Determination of the strain along [0001] under uniaxial stress at which GaIn3Se4 (P3m1) attains a specified band gap

This entry determines, by calculations with PBE+D3(BJ) in GPAW, the strain along [0001] under uniaxial stress that brings the band gap of GaIn3Se4 (P3m1) to 0.26 eV within 0.01 eV. Only the settings -1, -0.5, 0, +0.5 and +1 % may be used for the runs.

The first calculation, at 0 %, yields 0.33 eV. The value exceeds the target. As one run does not reveal the direction, +1 % is tried next, giving 0.41 eV. From the last two runs, a linear estimate puts the target at about −0.88 %. At −1 %, the nearest setting to this, the result is 0.26 eV. This falls within the tolerance of the target, so the search ends.